**FeNi (Fmmm): setting the volume per atom by means of strain along [100] under uniaxial stress**

This section describes a search for the strain along [100] under uniaxial stress that brings the volume per atom of FeNi (Fmmm) to 11.320 Å³, within 0.006 Å³. All runs use EAM in LAMMPS. Runs can be carried out at -2, -1, 0, +1 and +2 % only.

The search begins at −2 %, where the result is 11.188 Å³. At this stage the result is too low. It is known that stretching a crystal usually gives it more volume. The search therefore moves to 0 %, where the calculated value is 11.281 Å³. Fitting a straight line to the two most recent runs gives an estimate of about +0.8 %. The nearest setting that can be used is +1 %, where the result is 11.310 Å³. Since the previous step moved toward the target without reaching it, the setting is advanced to +2 %, where the result is 11.324 Å³. The result at +2 %, 11.324 Å³, lies within the tolerance, and the search ends after four runs. Interpolation between the calculated points places the exact value of 11.320 Å³ at approximately +1.71 %.